The aim of this search is to find the biaxial strain in the (0001) plane at which the maximum zone-centre phonon frequency without LO shift of HfB2 (P6/mmm) reaches 731.1 cm⁻¹, within 5.0 cm⁻¹. Each run is a PW91 calculation in GPAW. Runs are available only at the following settings: 0, +0.8, +1.6 and +2.4 %.

The search starts at 0 %, where the result is 794.1 cm⁻¹.

Because the first run was made at an extreme setting and came out too high, every remaining choice lies on one side of it. The workflow therefore moves to +0.8 %, and this run returns 764.8 cm⁻¹.

A linear estimate from the last two results places the target near +1.72 %. The next run is therefore at +1.6 %, the closest setting available, and it gives 732.2 cm⁻¹.

The search is complete after three runs, because this value is within the tolerance.